Using VASP 6.6.1 with PBEsol, runs at several settings were made to find the biaxial strain in the (010) plane at which the volume per atom of TaNbVCN2 (Amm2) is 10.274 Å³, within 0.040 Å³. Only the settings -3, -1.5, 0, +1.5 and +3 % were available for the runs.

A first run was made at +1.5 % and gave 10.867 Å³. It is known that stretching a crystal usually gives it more volume. As the current value was too high, this pointed towards 0 %, and that run returned 10.657 Å³. Drawing a straight line through the last two results, the target would be reached at about −2.7 %. The closest setting available is −3 %, and it gives 10.269 Å³. Since this result lies within the tolerance, the search was complete after three runs.